The aim is to find the strain along [100] under uniaxial stress that brings the minimum direct gap of YAl2GaN4 (C2/m) to 1.930 eV with a tolerance of 0.007 eV. Calculations are carried out at the PBEsol level in Quantum ESPRESSO. The search is restricted to the discrete settings -1, -0.5, 0, +0.5 and +1 %.

The search begins at 0 %, where the value is 1.974 eV.

As the result lies above the target and the direction of change is not yet known, a second calculation is carried out at -0.5 %. It gives 2.006 eV.

A linear estimate based on the last two runs places the target near +0.69 %. The closest setting available is +0.5 %, which yields 1.942 eV.

The last step went the right way but stopped short of the target, so +1 % is tried next, returning 1.908 eV.

The target of 1.930 eV lies between the results for the adjacent settings +0.5 % and +1 %, yet neither falls within the tolerance. The closer of the two is +0.5 %, at 1.942 eV, and linear interpolation places the target at approximately +0.68 %.